The question was which pressure brings the volume per atom of TiSiC2 (Cm) to 11.451 Å³, give or take 0.020 Å³. I answered it with PET-OMAD-S runs in UPET 0.3.1. We can only run it at 0, 2, 4 and 6 GPa.

The starting point was 0 GPa, which gave 11.625 Å³. The value is too high. From physics, pressure lowers the volume per atom. So the next run uses 2 GPa. The result is 11.500 Å³. The step helped but fell short. So I went further, to 6 GPa. That gave 11.268 Å³. The target lies between the results at 2 GPa and 6 GPa. So I tried 4 GPa, which lies between them. It gave 11.382 Å³. Between 2 GPa and 4 GPa there is no other setting. The target of 11.451 Å³ is between their results, yet neither is within the tolerance. So I stop here. The closest is 2 GPa, at 11.500 Å³. Interpolating gives about 2.8 GPa.

All runs are in the table below, first to last.

| pressure (GPa) | volume per atom (Å³) |
|---|---|
| 0 | 11.625 |
| 2 | 11.500 |
| 6 | 11.268 |
| 4 | 11.382 |